This search aimed to find, among 12 crystals of space group P6/mmm that contain boron, one whose elastic constant C12 came within 4.0 GPa of 119.9 GPa. Each candidate was calculated in turn with r2SCAN using the unnamed code.

Values of the formation energy for all candidates came from earlier calculations and are shown below.

<table>
<tr><th>candidate</th><th>formation energy (eV/atom)</th></tr>
<tr><td>TaB2</td><td>-0.6775</td></tr>
<tr><td>MoB2</td><td>-0.2730</td></tr>
<tr><td>HfNbB4</td><td>-0.9135</td></tr>
<tr><td>ZrB2</td><td>-1.0683</td></tr>
<tr><td>TiNbB4</td><td>-0.9543</td></tr>
<tr><td>TiB2</td><td>-1.1208</td></tr>
<tr><td>LuB2</td><td>-0.7776</td></tr>
<tr><td>ZrNbB4</td><td>-0.9163</td></tr>
<tr><td>HfB2</td><td>-1.0704</td></tr>
<tr><td>ThLaRu6B4</td><td>-0.4990</td></tr>
<tr><td>VB2</td><td>-0.7752</td></tr>
<tr><td>LaAg3B2</td><td>0.4273</td></tr>
</table>

Earlier results for crystals of space group P6/mmm that contain boron showed that those with a higher formation energy mostly had a higher elastic constant C12, and this guided the choice of candidates.

For the first candidate, HfNbB4, the calculation gave an elastic constant C12 of 101.2 GPa. To bring the value up, the search moved to a higher formation energy: TaB2, with -0.6775 eV/atom, gave 149.7 GPa. Based on a linear estimate from the last two results, the target corresponded to a formation energy of about -0.8225 eV/atom. Next came LuB2, the nearest remaining candidate (-0.7776 eV/atom), which gave 45.2 GPa. A linear estimate from the last two results put the target near a formation energy of -0.7060 eV/atom. The closest remaining candidate was VB2 (-0.7752 eV/atom), which gave 122.3 GPa. This was the crystal that had been sought, and the search ended there.